This search concerns LaFePdGe2 (F222) and its volume per atom. The target is 18.824 Å³, with a tolerance of 0.030 Å³. The setting to vary is the biaxial strain in the (001) plane, and the runs use PET-OMat-S in UPET. We can run calculations at the following settings only: -2.4, -1.6, -0.8 and 0 %.

The search starts at −2.4 %. The result is 18.613 Å³. At this point the value is too low. The relevant fact is that stretching a crystal usually gives it more volume. This points to −1.6 % as the next setting. The run gives 18.771 Å³. The last step went the right way but not far enough. The next run is at −0.8 %, further on. It gives 18.919 Å³. No available setting meets the target. The results for −1.6 % and −0.8 % lie on either side of 18.824 Å³. Both miss the tolerance. The closest is −1.6 %, which gives 18.771 Å³. Straight-line interpolation puts the target at about −1.31 %.